The question is which of 10 point defects in crystals that contain oxygen has a change in volume per atom of -1.178 %, within 0.080 %. The change in volume per atom is calculated for one candidate at a time with PBE in Quantum ESPRESSO.

The table below lists the distance to the site's neighbours of each candidate, as known from earlier calculations.

```
candidate,crystal structure,defect,mean distance to neighbours (Å)
TiIrO4,Cmmm,"F-doped, cell of 24 atoms",2.181
TiO2,I4_1/amd,"F-doped, cell of 30 atoms",2.138
Ba2PbO4,I4/mmm,5% F,2.565
HfO2,P2_1/c,12.5% N,2.272
Sr3Ti2SnO9,P4/mmm,"F-doped, cell of 30 atoms",2.204
CdAl2O4,spinel,"Zn-doped, cell of 56 atoms",2.001
ZnWO4,P2/c,"Nb-doped, cell of 24 atoms",2.028
Zn5CdO6,P3m1,"Cu-doped, cell of 36 atoms",2.009
ZrO2,rutile,"25% F, +1% biaxial strain in the (001) plane",2.228
Sr3Ti2O7,I4/mmm,14.3% N,2.020
```

Among point defects in crystals that contain oxygen, the earlier results show a trend: a larger distance to the site's neighbours mostly comes with a larger change in volume per atom. This tells us where to look. The first candidate is Nb-doped ZnWO4, with a change in volume per atom of 0.387 %. Since the result is too high, I moved to a crystal with a smaller distance to the site's neighbours, namely Zn-doped CdAl2O4 (2.001 Å), which gives -1.230 %. That is within tolerance, so this crystal is the answer to the search.